This part of the data set records a search for the biaxial strain in the (001) plane that brings the minimum direct gap of ScAl2InN4 (I-4) to 2.70 eV, to within 0.01 eV, using calculations with PW91 in GPAW. Structural relaxation was done in a separate, earlier step with PBE, and the values here were computed on the resulting structures. The settings available for runs are -1, 0, +1 and +2 %, and each run uses exactly one of them.

The first run, at +2 %, gives 2.56 eV. The search began at one end of the settings, where the result turned out too low. Only one direction was left open after that, and the following run, at +1 %, gave 2.64 eV. A linear estimate from the last two runs places the target near +0.2 %, so the next run is made at the nearest available setting, 0 %. It yields 2.67 eV. Drawing a straight line through the two most recent results puts the target at about −1.0 %. The closest setting that can be used is −1 %, which gives 2.70 eV. As this lies within the tolerance of the target, the search ended at this point.